My aim in this section is to find the biaxial strain in the (0001) plane at which CaAl2Si2 (P-3m1) attains a minimum optical phonon frequency of 109.1 cm⁻¹, to within 0.8 cm⁻¹. The calculations were done with PBE, using Quantum ESPRESSO 7.5. The available data are limited to the settings 0, +1, +2 and +3 %.

A first calculation at 0 % yields 119.4 cm⁻¹. I began at one end of the range of settings, and the result there was too high. All remaining candidates lie on the opposite side, so the second run uses +1 %. It gives 114.2 cm⁻¹. A straight line through the last two runs reaches the target at about +2.0 %. The nearest available setting is +2 %, and there I obtain 108.7 cm⁻¹. With this result inside the tolerance, no further runs are needed. The search took three runs.